Finding the biaxial strain in the (0001) plane that gives Y2C (R-3m) a chosen density

At which biaxial strain in the (0001) plane does the density of Y2C (R-3m) reach 4.64 g/cm³, within 0.01 g/cm³? Calculations with PET-MAD-S 1.6 in UPET answer this. We are restricted to the settings -3, -2, -1 and 0 %, since these are the only ones for which calculations can be run.

The first run, at 0 %, gives 4.46 g/cm³. It helps here to recall that stretching a crystal usually lowers its density. The value obtained so far is too low, so the next run uses -1 %, on the side this indicates, and yields 4.55 g/cm³.

Drawing a straight line through the last two results, we expect the target at about -2.0 %. The closest setting we can use is -2 %. It gives 4.64 g/cm³. The target of 4.64 g/cm³ is thus met within the tolerance, and the search ends.